### How the share of N replaced by P changes the density of BN (wurtzite)

Our task concerns BN (wurtzite). We look for the share of N replaced by P at which its density is 3.07 g/cm³, within 0.03 g/cm³. The calculations use r2SCAN+D4 and run in the unnamed plane-wave code. Keep in mind that only a few settings are available. They are 0, 33.3, 66.7, 83.3 and 100 %.

We begin at 0 %. The first run gives 3.51 g/cm³.

The first run sat at one end of the range of settings, and its result came out too high. That leaves settings on one side only. The next run, at 66.7 %, gives 3.16 g/cm³.

Draw a straight line through the last two runs. It reaches the target at about 84 %. The nearest available setting is 83.3 %, which gives 3.08 g/cm³.

The result is close enough to the target of 3.07 g/cm³. We can stop the search now.